**BiSI (Pnma): setting the band gap through the choice of strain along [010] under uniaxial stress**

The question is at which strain along [010] under uniaxial stress the band gap of BiSI (Pnma) reaches 1.701 eV, within 0.008 eV. I approached it with PBE+D3(BJ) calculations in the unnamed code. The available settings are limited to -1.5, 0, +1.5 and +3 %, so the answer has to be taken from among these.

At 0 %, the calculation gives 1.731 eV. That is too high, and a single run does not show which way to go, so the next run was at +1.5 %. It gave 1.706 eV. This lies within the tolerance, so the search ends here.